Among 16 crystals that contain indium, the search looks for one whose elastic constant C33 comes to 102.64 GPa, give or take 8.00 GPa, calculating candidates one by one with PBEsol in the unnamed plane-wave code.

Previous calculations supply the starting point here, namely the volume per atom of each candidate:

| candidate | structure | volume per atom (Å³) |
|---|---|---|
| LuGa2InO6 | P-3m1 | 11.71 |
| Ga2InN3 | P-3m1 | 10.44 |
| ScAl2InO6 | R3 | 9.98 |
| Ti2InB | P6_3/mmc | 15.80 |
| Al3Ga2InP6 | P3m1 | 21.12 |
| GaIn3As2N2 | P-4m2 | 19.87 |
| In2SbAs | P3m1 | 31.34 |
| AlGa3InAs5 | R3m | 23.78 |
| InAu2Pd | P3m1 | 17.49 |
| YGa2InO6 | P-3m1 | 11.91 |
| Ca2In3As3 | P4mm | 23.08 |
| GaInP2 | P-4m2 | 22.66 |
| InI | NiAs type | 39.46 |
| InAs | wurtzite | 28.21 |
| GaIn5N6 | P31m | 14.71 |
| InCuC2O6 | R-3 | 10.32 |

Past results for crystals that contain indium suggest that a larger volume per atom mostly comes with a lower elastic constant C33. The search leans on that tendency when picking candidates. The first candidate is Ti2InB, and its elastic constant C33 comes out at 214.24 GPa. Since the value is above the target, the search moves to a crystal with a larger volume per atom, namely AlGa3InAs5 (23.78 Å³), which gives 133.29 GPa. Drawing a straight line through the two latest results suggests a volume per atom of roughly 26.80 Å³. The nearest remaining candidate is InAs, at 28.21 Å³, which yields 108.03 GPa. This is within the tolerance of the target value, so this crystal is the answer.